Adjusting pressure to reach a chosen lattice parameter c in Si2GeSnC2 (Imm2)

Here the pressure is varied until the calculated lattice parameter c of Si2GeSnC2 (Imm2) lies within 0.0200 Å of 15.6457 Å. All runs use LAK in VASP. Runs are possible only at the following settings: 0, 3, 6 and 9 GPa.

A first calculation at 0 GPa yields 16.0201 Å. The value obtained so far is too high. Because pressure usually shortens the lattice parameters, the search moves to 6 GPa, which gives 15.7498 Å.

From the last two points, a linear estimate places the target at roughly 8.3 GPa. The run at 9 GPa, the closest setting on offer, returns 15.6405 Å. Since the result falls inside the tolerance, the search is complete after three runs.